A search was made for the share of Ni replaced by Li that brought the lattice parameter a of NiCu (R-3m) to 2.528 Å, within 0.001 Å, using calculations with MACE-MPA-0 in MACE. Runs were possible only at the following settings: 0, 6.25, 12.5 and 25 %.

Starting at 12.5 %, the calculation gave a value of 2.520 Å. Being too low, the result called for a second run, since one run alone did not indicate the direction. At 6.25 %, the value was 2.518 Å. The direction of the last step was wrong. A run on the other side, at 25 %, gave 2.528 Å. As this was within the tolerance, the search stopped at that point.

Every run mentioned above appears in the following table, arranged in the order of execution.

```
share replaced (%)  a (Å)
12.5                2.520
6.25                2.518
25                  2.528
```